Which of 9 crystals of two elements has an effective electron mass of 0.087 mₑ, within 0.020 mₑ? We calculate the effective electron mass one candidate at a time with LDA in ABINIT. Before these calculations, all structures had been relaxed with PBEsol.

Earlier calculations give the minimum direct gap of each candidate, listed below.

| candidate | minimum direct gap (eV) |
|---|---|
| BaS3 (P-42_1m) | 1.26 |
| BaSe3 (P-42_1m) | 0.95 |
| CaF2 (fluorite) | 7.33 |
| Li3P (P6_3/mmc) | 2.03 |
| BN (zinc blende) | 8.79 |
| CuI (zinc blende) | 1.07 |
| SnC (P6_3mc) | 0.93 |
| Cs3Sb (Fm-3m) | 1.04 |
| GaP (zinc blende) | 1.67 |

For crystals of two elements, earlier results suggest a simple guide: a larger minimum direct gap usually comes with a larger effective electron mass.

1. The search begins with BaSe3, which gives 0.341 mₑ.
2. That is too high, so the next candidate should have a smaller minimum direct gap: SnC, with 0.93 eV. It gives 0.094 mₑ.

With this result within the tolerance, we have found our crystal after two runs in total.